**Tuning the basal-plane lattice thermal conductivity at 300 K of Al2BAs3 (P3m1) through the shear strain between [1-100] and [0001]**

For Al2BAs3 (P3m1), where does the basal-plane lattice thermal conductivity at 300 K hit 46.9 W/(m K), to within 0.1 W/(m K), as we vary the shear strain between [1-100] and [0001]? We find out with PET-MAD-S 1.6 in UPET 0.3.1. We're limited here, because the only settings available for a run are 0, +1.2, +2.4 and +3.6 %.

Our opening run at 0 % yields 49.1 W/(m K). The first run lay at the limit of the available settings, and its value is too high. Of the settings left, +2.4 % is taken next. The result is 46.7 W/(m K). So the target lies between the results at 0 % and +2.4 %, and the next run goes at +1.2 %, in between. It gives 47.2 W/(m K). No available setting reaches the target. Between +1.2 % and +2.4 %, which are neighbours, the results straddle 46.9 W/(m K) without either landing within the tolerance. The closer result belongs to +2.4 %, at 46.7 W/(m K), and if we draw a straight line between the two points, the target falls at about +1.9 %.